# The formation energy of crystals of space group Cm that contain selenium and the search for a target value

Which of 11 crystals of space group Cm that contain selenium has a formation energy of −1.13 eV/atom, within 0.03 eV/atom? To find out, the formation energy is calculated with PBEsol in the unnamed code for one candidate at a time. For every candidate we already know the mean atomic mass, as given in the following table.

| candidate | mean atomic mass (u) |
|---|---|
| In3Ag3Te5Se | 115.4 |
| Cd3HgTeSe2S | 106.9 |
| Cd4Se3S | 89.8 |
| Mg5CdSe6 | 59.0 |
| Ge4TeSe2S5 | 61.4 |
| MgCd3HgSe5 | 95.7 |
| Zn4Se3S | 66.3 |
| NaLi2TaSe3S | 60.8 |
| Al2GaInSe6 | 71.2 |
| Hg4Se3S | 133.9 |
| ZnCd3HgSe5 | 99.8 |

To guide the choice, we rely on earlier results for crystals of space group Cm that contain selenium: in these, a higher mean atomic mass is mostly found together with a higher formation energy.

1. Our first calculation is for Zn4Se3S, and the result is −0.70 eV/atom.
2. Too high. Following the rule of thumb, we move to a lower mean atomic mass and calculate Mg5CdSe6 (59.0 u), which gives −1.11 eV/atom.

This value lies within the tolerance of the target, so this crystal is the one we were looking for.